**Identifying crystals of space group C2 that contain oxygen with a target Young's modulus**

Using SevenNet 0.13.0 at the SevenNet-l3i5 level, we calculate the Young's modulus of 11 crystals of space group C2 that contain oxygen one at a time until a value of 93.53 GPa, within 5.00 GPa, is found.

For each candidate, the formation energy is already available from earlier calculations and is reported below.

| candidate | formation energy (eV/atom) |
|---|---|
| Si4GeSnO12 | -2.3332 |
| Si2GeSnO8 | -2.1120 |
| ScIn3Si4O14 | -2.4732 |
| LiAl4Cu3O8 | -2.1068 |
| Na2TaNbO6 | -2.4961 |
| ScInSi2O7 | -2.7005 |
| Sc3InSi4O14 | -2.9302 |
| SnSiO4 | -2.0251 |
| La2TaNbO8 | -3.1772 |
| LaLuNb2O8 | -3.0884 |
| YTiTa2O8 | -2.9693 |

Previous results for crystals of space group C2 that contain oxygen reveal an inverse correlation: those with a higher formation energy mostly exhibit a lower Young's modulus. This informs the order of evaluation. For the first candidate, ScInSi2O7, the calculated Young's modulus is 168.23 GPa. With the value too high, a higher formation energy is sought, and LiAl4Cu3O8 (-2.1068 eV/atom) is selected. It returns 94.82 GPa. This crystal therefore meets the criterion of 93.53 GPa, and the search concludes after two runs.